For CdSe (zinc blende), the share of Se replaced by S is sought at which the Debye temperature equals 189 K to within 2 K. Each run uses r2SCAN in VASP 6.6.1. Calculations are available only at 0, 25, 50, 75 and 100 %.

The first run, at 0 %, gives 182 K.

The first run sat at the limit of the available settings and fell short of the target. The next run, with 25 %, gives 189 K. The result lies within the tolerance, so the search stops here.